The task is to find, among 10 films with (100) faces that contain antimony, a crystal whose work function is 4.454 eV to within 0.020 eV. Each candidate is calculated in turn with PBE, using GPAW.

The table below lists the mean nearest-neighbour distance of every candidate, taken from earlier calculations.

| candidate | crystal structure | film | mean nearest-neighbour distance (Å) |
|---|---|---|---|
| Al5Bi2Sb3(100) | – | 14 Å, Bi at the surface | 2.864 |
| GaSb(100) | I-4m2 | 8.3 Å | 2.844 |
| In2BiSb(100) | – | 10 Å, Sb at the surface | 3.094 |
| LuZrSb(100) | I4/mmm | 6.4 Å | 3.039 |
| CoSbS(100) | Pmn2_1 | 9.1 Å | 2.268 |
| Rh3Ge2Sb(100) | – | 9 Å, Sb at the surface | 2.520 |
| Cu2Sb(100) | P4/nmm | 10.1 Å | 2.571 |
| Al5Sb3P2(100) | – | 14 Å, P at the surface | 2.648 |
| Ga5Sb2As3(100) | C2 | 4.7 Å | 2.591 |
| AlSb(100) | I-4m2 | 10.9 Å | 2.878 |

Earlier results for films with (100) faces that contain antimony show that those with a larger mean nearest-neighbour distance mostly have a smaller work function, and we use this to guide the choice of candidates.

The calculation for In2BiSb(100), our first candidate, yields 4.059 eV.

The result lies below the target. Following the rule of thumb, we pick a crystal whose mean nearest-neighbour distance is smaller, namely GaSb(100) (2.844 Å), and obtain 4.465 eV.

With this result the search is over, because this crystal is the one being sought.